Calculations with rev-vdW-DF2 in VASP 6.6.1 are used to find, among 11 sheets that contain iodine, one whose density of states near the Fermi level is 0.608 states/eV per atom within 0.020 states/eV per atom. Candidates are taken one at a time. Earlier calculations provide the mean nearest-neighbour distance of every candidate, as listed in the following table.

```
candidate                            form  mean nearest-neighbour distance (Å)
CoI2       turned 180°, I over a deeper I                                 2.65
Fe2AsI                           2 layers                                 2.49
CoNiI4                       single layer                                 2.66
FeCoPI                           2 layers                                 2.25
CrPI                         single layer                                 2.50
TaInPI                           2 layers                                 2.62
FeI2          parallel, I over a deeper I                                 2.80
FeCuI4                           2 layers                                 2.73
LiFeI4                           2 layers                                 2.77
CoNiAsI                      single layer                                 2.33
MoPI                         single layer                                 2.56
```

Earlier results for sheets that contain iodine show that those with a larger mean nearest-neighbour distance mostly have a higher density of states near the Fermi level. This trend, which holds for sheets that contain iodine, guides the choice of candidates.

The first calculation, for CrPI, yields 0.646 states/eV per atom. The result is above the target, which points to a crystal with a smaller mean nearest-neighbour distance. Fe2AsI, whose mean nearest-neighbour distance is 2.49 Å, gives 0.673 states/eV per atom. The value for Fe2AsI departs from the target, contrary to expectation from its mean nearest-neighbour distance. Other factors play a part, and the search proceeds. Since the result exceeds the target, CoNiAsI is chosen next for its smaller mean nearest-neighbour distance of 2.33 Å. Its value is 0.875 states/eV per atom. With CoNiAsI the result moves the wrong way, so the mean nearest-neighbour distance is only a rough guide. The search continues from here. Since the result exceeds the target, FeCoPI is chosen next for its smaller mean nearest-neighbour distance of 2.25 Å. Its value is 0.621 states/eV per atom. This is the crystal sought, as its value is close enough to 0.608 states/eV per atom.